## Searching crystals that contain selenium for a given density

We search 12 crystals that contain selenium for a density of 3.601 g/cm³, allowing 0.050 g/cm³. The candidates are calculated one after another with PET-MAD-S 1.6+D3(BJ), using UPET.

The following table gives the known mean atomic mass for each candidate.

```
candidate           mean atomic mass (u)
Zn5TeSeS3 (Imm2)                      63
BiSb3Te5Se (Cm)                      129
ZrHfSe2S2 (P2/m)                      82
Al4Cu4Te3SeS4 (P1)                    60
AlCd2AgSe4 (I-42m)                    84
Sn2Se3S (Pc)                          84
Ga4Te2SeS (P3m1)                      81
In3Se2S (Cm)                          89
TiSn3Se6S2 (P3m1)                     78
Al4Te2SeS (P31m)                      59
Ga4Se3S (P-6m2)                       68
Ga2CuAgTe3Se (Pc)                     97
```

The choice is guided by earlier results for crystals that contain selenium, in which a higher mean atomic mass mostly comes with a higher density. First, Ga4Te2SeS is calculated. The result is 5.059 g/cm³. The value exceeds the target, which points to a crystal with a lower mean atomic mass. Al4Te2SeS has 59 u, and its calculation gives 3.610 g/cm³. The search is therefore complete after two runs, and this crystal is the answer.